Using PBEsol in ABINIT 10.8.3, I searched for the biaxial strain in the (0001) plane at which LaYAl2O6 (R32) has a density of 5.910 g/cm³, to within 0.020 g/cm³. The available runs cover -2.4, -1.2, 0, +1.2 and +2.4 % and nothing in between.

The first run, at 0 %, gives 6.015 g/cm³. At this point the value was too high, and it is known that stretching a crystal usually lowers its density. Following that, I tried +2.4 %, which gave 5.801 g/cm³. Drawing a straight line through the last two results puts the target at about +1.2 %. At +1.2 %, the nearest setting I can use, the result is 5.907 g/cm³. This lies close enough to the target of 5.910 g/cm³, and I stopped after three runs.